The task is to find, among 12 crystals that contain magnesium, one with a density of 4.60 g/cm³ ± 0.20 g/cm³. Candidates are calculated one by one with MACE-MPA-0 in MACE 0.3.16.

The mean atomic mass of each candidate is listed below. These values are already known.

```
candidate   structure  mean atomic mass (u)
Mg2CrMoO8       I-4m2                 27.05
MgGeN2            R3m                 31.24
MgCdSe2          R-3m                 73.66
MgZrAl2O6         R32                 26.55
BaMgB8         Pmn2_1                 24.81
MgCdPb2O4          Pm                 76.89
MgZnS2             Cm                 38.45
Mg4CuO5          I4/m                 24.08
Mg2TiO4         P-3m1                 22.92
Mg2CdHg3O6         R3                 71.57
MgMoPb2O6        C2/m                 63.06
Mg3Te2Se        P-3m1                 67.85
```

In crystals that contain magnesium, mean atomic mass and density mostly rise together, according to earlier results. So a higher mean atomic mass points to a higher density. This guides the choice. The first calculation, for MgZnS2, gives 2.95 g/cm³. This is below the target. A candidate with a higher mean atomic mass is needed, and Mg3Te2Se (67.85 u) is chosen. It gives 4.57 g/cm³. This is the crystal that was sought. The search ends.